At which strain along [001] under uniaxial stress does the mean nearest-neighbour distance of Al2InBN4 (P-42m) come to 1.774 Å, within 0.001 Å? This is answered by PBEsol calculations carried out in VASP. Runs are restricted to -2, -1, 0, +1 and +2 %, and no other settings can be used.

At 0 %, a value of 1.771 Å is obtained. It is known that stretching a crystal usually moves its atoms apart. With the current value too low, +1 % was therefore chosen next, and 1.773 Å was obtained. This is within the tolerance, and the search ends.